**Finding the biaxial strain in the (0001) plane at which BaTiO3 (R3m) reaches a target electronic permittivity**

We determine at what biaxial strain in the (0001) plane the electronic permittivity of BaTiO3 (R3m) comes to 5.293 within a tolerance of 0.020. The calculations are carried out with PBE in VASP. Runs are available at 0, +1, +2 and +3 % and at no other setting.

We begin at 0 %, where the calculation yields 5.515.

The extreme setting used in the first run produced a value that was too high, which leaves only one side of the range open. The run with +2 % follows and gives 5.302. That is close enough to the target, so the search stops at this point, having taken two runs.